Task: set the biaxial strain in the (0001) plane so that the strain normal to the plane of Ru (hcp) is 0.59 %, within 0.06 %. Method: optB88-vdW. Program: CP2K 2026.2. Calculations can be done at -1, -0.5, +0.5 and +1 % and at no other setting.

The first run, at +0.5 %, gives -0.30 %.

The value so far is too low. Since a crystal that is stretched in a plane usually gets thinner across it, the next setting is -0.5 %. It gives 0.29 %.

A linear estimate from the last two runs gives about -1.01 %. The run is made at -1 %, the nearest setting. Result: 0.57 %.

This is within the tolerance. The search ends.